# A target Grüneisen parameter and where to find it among crystals of space group R-3m that contain oxygen

The goal is a Grüneisen parameter of 0.8, within 0.1, found among 10 crystals of space group R-3m that contain oxygen. The Grüneisen parameter of each candidate is calculated in turn with PET-OMAD-S in UPET 0.3.1. We have the Debye temperature for all candidates from earlier calculations. They are listed here.

| candidate | elastic Debye temperature (K) |
|---|---|
| CaMgO2 | 717.8 |
| YOF | 483.6 |
| LuOF | 462.7 |
| Ba2CuClO2 | 198.1 |
| Ba2CuIO2 | 179.1 |
| BaHgO2 | 165.1 |
| Ba2CuBrO2 | 185.9 |
| LiRhO2 | 437.5 |
| NaScO2 | 655.5 |
| LiCoO2 | 692.4 |

Among crystals of space group R-3m that contain oxygen, a higher Debye temperature has mostly gone with a larger Grüneisen parameter in earlier results. That guides the choice here.

1. First up is LiRhO2, with a Grüneisen parameter of 1.4.
2. Since the result is too high, we turn to BaHgO2, which has a lower Debye temperature (165.1 K). It gives 0.8.

That fits the target of 0.8. The crystal is found after two runs.